Here the goal is an ionisation energy of 7.297 eV, to within 0.100 eV, and the candidates are 11 films that contain silicon. Using r2SCAN+D3(BJ)-ATM in the unnamed code, we calculate them one at a time. The band gap of every candidate is known from previous calculations. Here they are:

| candidate | crystal structure | film | band gap (eV) |
|---|---|---|---|
| Al2SiGeO7(010) | Cm | 7.8 Å | 3.7 |
| Si2GeSnC2(11-20) | P3m1 | 5.3 Å | 0.2 |
| SiGeO4(010) | P2_1/c | 8.7 Å | 3.9 |
| Zr5Si5Se4O16(001) | – | 13 Å, Se at the surface | 0.7 |
| Zr5Si5S4O16(001) | – | 13 Å, S at the surface | 1.7 |
| SiGe4Sn(11-20) | P3m1 | 6.2 Å, H-capped | 1.6 |
| HfSiO4(010) | Cmmm | 9.8 Å | 1.6 |
| SiGeN2O(001) | P2_1 | 4.8 Å | 2.9 |
| ThSiO4(110) | I4_1/amd | 7.6 Å | 4.6 |
| ZrSiO4(001) | – | 13 Å, O at the surface | 4.6 |
| SiO2(001) | P4_2/mnm | 4.0 Å | 2.9 |

The choice is guided by a pattern seen earlier in films that contain silicon. Those whose band gap is larger mostly have a higher ionisation energy. Our first calculation, for HfSiO4(010), gives 7.027 eV. The value lies below the target. A crystal with a larger band gap should help, so Zr5Si5S4O16(001) (1.7 eV) is next, giving 6.215 eV. So Zr5Si5S4O16(001) went the wrong way. The rule of thumb does not always hold, and the band gap is only part of the picture. Since the value falls short, we look for a larger band gap and choose SiO2(001), with 2.9 eV. Its result is 7.256 eV. So this is the crystal we set out to find, and it took three runs to get there.